## Share of O replaced by Se as a route to a target lattice parameter a in YTaO4 (P2/c)

The question here is the share of O replaced by Se at which YTaO4 (P2/c) attains a lattice parameter a of 5.18 Å, within 0.01 Å, and it is answered by calculations with PBEsol in the unnamed code. Runs could be performed at 0, 3.12, 6.25 and 12.5 % and at no other settings.

Starting at 0 %, the value obtained is 5.10 Å.

With the first run placed at the extreme end of the range and its result too low, the search could only move in one direction. 6.25 % was therefore tried next, giving 5.18 Å.

The result falls within the tolerance, which concluded the search.